# How the lattice parameter c of BN (P6_3/mmc) depends on pressure: status of the search

I am looking for the pressure at which the lattice parameter c of BN (P6_3/mmc) comes to 6.1449 Å (within 0.0300 Å), using GFN1-xTB in tblite 0.8.0. My runs are restricted to 0, 0.5, 1 and 2 GPa.

At 1 GPa I get 6.3613 Å.

The value so far was too high. Since pressure usually shortens the lattice parameters, I moved to 2 GPa, on the side this points to, and obtained 6.1436 Å. That result, 6.1436 Å at 2 GPa, is close enough to 6.1449 Å, and the search ends here after two runs.